The aim was to find the pressure at which the lattice parameter a of LaAu (Cmcm) reached 4.008 Å, within 0.004 Å. Calculations with SevenNet-l3i5 in SevenNet 0.13.0 were used to answer this. The set of settings at which runs could be made was restricted to 0, 0.5, 1 and 2 GPa.

The search began at 0 GPa, which gave 4.025 Å. The run left the value too high. As pressure usually shortens the lattice parameters, the setting was moved to 1 GPa, and the result was 3.989 Å.

Following a straight line through the last two points, the target was expected at about 0.47 GPa. The next run, at 0.5 GPa, gave 4.006 Å. The result lay close enough to the target of 4.008 Å, so the search stopped here.